# Share of B replaced by Al as a control parameter for the maximum zone-centre vibration frequency of BP (zinc blende)

The share of B replaced by Al at which the maximum zone-centre vibration frequency of BP (zinc blende) equals 669.0 cm⁻¹ within 10.0 cm⁻¹ is sought. Calculations are carried out with LDA in Quantum ESPRESSO 7.5. Calculations can be performed only at 0, 25, 50, 75 and 100 %.

The search is started at 75 %, where 591.0 cm⁻¹ is found.
This value is below the target. Since the direction of the required change cannot be inferred from a single run, a second run is made at 50 %, which gives 674.0 cm⁻¹.
With this result inside the tolerance, the search is complete after two runs.